Aim: to find the pressure at which the band gap of Ba2SrSi6N2O12 (P3) reaches 5.55 eV, within 0.02 eV. Method: r2SCAN calculations in GPAW 26.7.0. The available settings are limited to 0, 3, 6 and 12 GPa, and each run uses one of these.

The first run is made at 0 GPa and gives 5.34 eV.

Since the result at the extreme setting was already too low, the search continues on the one remaining side with 3 GPa, which gives 5.46 eV.

Estimate (straight line through the last two runs): about 5.2 GPa. Next run at 6 GPa, nearest available. Result: 5.55 eV.

The value is within the tolerance, which ends the search after three runs.